### Finding the pressure that gives MgGa2O4 (spinel) a chosen density

The density of MgGa2O4 (spinel) depends on the pressure. We look for the pressure that gives 5.02 g/cm³, within 0.01 g/cm³. For this we run PBE calculations in CP2K 2026.2. Settings in between cannot be run. The allowed settings are 0, 1.5, 3 and 6 GPa.

A first run at 0 GPa gives 4.93 g/cm³.

So far the result is too low. Since pressure raises the density, we move to 1.5 GPa. The result is 4.98 g/cm³.

A straight line through the last two runs reaches the target at about 2.7 GPa. The nearest available setting is 3 GPa. It gives 5.02 g/cm³.

The tolerance is met. The search took three runs in total.

All runs just described are gathered in the table below. Read it from top to bottom to follow the order of the work.

```
pressure (GPa)  density (g/cm³)
0                          4.93
1.5                        4.98
3                          5.02
```